Which of these 13 crystals of space group Cm has a band gap of 2.07 eV, within 0.05 eV? We'll check them one by one, using PBEsol in Quantum ESPRESSO.

Each candidate has a known formation energy from earlier calculations. They are listed below.

| candidate | formation energy (eV/atom) |
|---|---|
| Y2Sc3InN6 | −1.5951 |
| Al3Ga3PN5 | −0.7819 |
| Y3AlGaN5 | −1.2869 |
| AlGa5As6 | −0.3252 |
| NbVWO8 | −2.3863 |
| Pb4TeS3 | −0.3652 |
| Y3Sc2AlN6 | −1.7352 |
| Ba4Y2ScInSe10 | −1.7861 |
| YSc3InN5 | −1.5665 |
| Cd4Ge4As3P5 | 0.0466 |
| MgZnCd3Te5 | −0.4565 |
| YAlGaInN4 | −0.7844 |
| Ba2SrTi3O9 | −3.2346 |

For crystals of space group Cm, a higher formation energy mostly goes with a smaller band gap. That is what earlier results show. So it guides our choice. Start with AlGa5As6. It comes out at 0.56 eV. Too low. So next we want a lower formation energy. That's NbVWO8, at −2.3863 eV/atom. It gives 1.28 eV. Below target. Next is Ba2SrTi3O9, whose formation energy is lower, at −3.2346 eV/atom. We get 2.10 eV. That matches 2.07 eV. This is the one. It took three runs.